Dependence of the Young's modulus of MgO (rock salt) on the share of Mg replaced by Ba

This section determines the share of Mg replaced by Ba that brings the Young's modulus of MgO (rock salt) to 297 GPa, to within 10 GPa, using PBEsol as implemented in Quantum ESPRESSO. Calculations are available only at the settings 0, 25, 75 and 100 %.

The initial run is made at 100 % and gives 99 GPa. The result of the first run, made at an end of the range, is too low. Only settings on one side are left, and 75 % comes next, giving 110 GPa.

A further step in the same direction is needed, as the target was not yet reached. At 0 %, the result is 296 GPa. At 0 %, the value of 296 GPa lies within the tolerance, so 0 % is the answer. In total, three runs were needed.

Each run mentioned above appears in the table below, listed in the order of its calculation.

| share replaced (%) | Young's modulus (GPa) |
|---|---|
| 100 | 99 |
| 75 | 110 |
| 0 | 296 |